At which biaxial strain in the (10-10) plane does the minimum direct gap of InSe (R3m) reach 1.455 eV, within 0.005 eV? Calculations with G0W0@r2SCAN in VASP 6.6.1 answer this. These calculations start from structures that had been relaxed with HSE06+D3, not with the method used for the values themselves. Calculations are available only at the following settings: -2.4, -1.2, 0, +1.2 and +2.4 %.

Our starting point is 0 %, which gives 1.417 eV. The value is too low. Since one run cannot tell us in which direction to move, we try a second setting, -2.4 %, and obtain 1.339 eV. A linear estimate from the last two runs puts the target at about +1.2 %. The nearest setting we can use is +1.2 %, and it gives 1.439 eV. The last step went the right way but not far enough, so the next run is at +2.4 %, further on. It gives 1.452 eV. This lies close enough to the target, and we stop here.